The aim was to find the pressure at which the minimum direct gap of LiBr (rock salt) reached 6.6 eV, within 0.1 eV. Calculations with rSCAN in GPAW were used. Runs were possible only at 0, 1.5, 3 and 6 GPa.

The search started at 3 GPa, which gave 6.3 eV. The value was below the target. With a single run the direction was unknown, so a second run followed at 1.5 GPa, giving 6.0 eV.

The direction was wrong, so the search turned to 6 GPa, which gave 6.6 eV. The result fell inside the tolerance, so no further runs were made. The search took three runs.